## Finding the thickness of a film with (100) faces that gives Te2Se (C2) a target ionisation energy

The aim is to find the thickness of a film with (100) faces at which Te2Se (C2) has an ionisation energy of 4.73 eV (tolerance 0.01 eV). Calculations were run with LDA+SOC in VASP. All structures were relaxed with PBEsol in an earlier step, and were not relaxed again for these calculations. The available settings are limited to 7.2, 10.8, 14.4 and 18 Å.

The search begins at 10.8 Å, which yields 4.86 eV.

Being too high, the first result leaves the direction open. A second run at 14.4 Å returns 4.78 eV.

That moved towards the target without reaching it. Going further, to 18 Å, yields 4.73 eV.

This is within the tolerance of the target, so the search ends here.